Using GPAW 26.7.0 at the r2SCAN level, we search for the pressure at which CdS (wurtzite) attains a density of 5.02 g/cm³, to within 0.01 g/cm³. The search is restricted to the discrete settings 0, 1, 2, 3 and 4 GPa.

Starting at 0 GPa, we obtain 4.74 g/cm³. The present value is too low. Because pressure raises the density, the appropriate next setting is 1 GPa, and this yields 4.81 g/cm³. The last two runs, joined by a straight line, indicate a setting of about 4.0 GPa. The nearest available choice is 4 GPa, returning 5.02 g/cm³. The result agrees with 5.02 g/cm³ to within the tolerance, so the search ends here, after three runs in total.

The runs are tabulated below in the order in which they were made.

| pressure (GPa) | density (g/cm³) |
|---|---|
| 0 | 4.74 |
| 1 | 4.81 |
| 4 | 5.02 |